We searched for the strain along [111] under uniaxial stress that brought the mean nearest-neighbour distance of Si3SnC4 (P-43m) to 1.9144 Å, within 0.0020 Å, using PBEsol calculations performed with VASP. The grid of settings comprised -3.6, -2.4, -1.2 and 0 % only.

A first calculation was made at 0 % and gave 1.9403 Å.

Because stretching a crystal usually moves its atoms apart, and the result up to that point was too high, -2.4 % was chosen next. It gave 1.9150 Å.

With this result inside the tolerance, the search ended.